For CoNi3SiGe (P3m1), I want to know at which pressure the lattice parameter c equals 4.9077 Å to within 0.0040 Å. I run CP2K 2026.2 with LDA at a series of settings to find out. My runs are restricted to 0, 3, 6 and 9 GPa.

At 0 GPa I get 4.9359 Å. The value so far was too high. Since pressure usually shortens the lattice parameters, I moved to 3 GPa, on the side this points to, and obtained 4.9098 Å. Since this is within the tolerance, no further runs were needed.